Search across 11 crystals that contain barium. Target volume per atom: 34.7 Å³ ± 1.0 Å³. Each candidate is run with AM05 in SIESTA 5.4.2. Mean atomic mass, already available, per candidate:

| candidate | structure | mean atomic mass (u) |
|---|---|---|
| BaSe | rock salt | 108.2 |
| Ba2ScTaO6 | P4/mmm | 59.7 |
| BaGa3Pt | I4mm | 108.3 |
| BaPbPI | Pmm2 | 125.6 |
| BaClF | P4/nmm | 63.9 |
| BaPb | Cmcm | 172.3 |
| BaCd | CsCl type | 124.9 |
| BaSrTi2O6 | Fm-3m | 41.7 |
| BaNbO3 | cubic perovskite | 55.6 |
| BaTiO3 | R3m | 46.6 |
| BaPb3 | Cu3Au type | 189.7 |

Among crystals that contain barium, earlier results link a higher mean atomic mass to a larger volume per atom in most cases. The search uses this to pick the next candidate.

Starting point BaPbPI, result 47.3 Å³. The result is above target, so Ba2ScTaO6, with a lower mean atomic mass of 59.7 u, is next. It gives 13.9 Å³. A straight line through the last two results puts the target at a mean atomic mass of about 100.7 u. Closest remaining: BaSe (108.2 u), giving 35.7 Å³. The result is close enough to 34.7 Å³, so this crystal is the one. Search finished.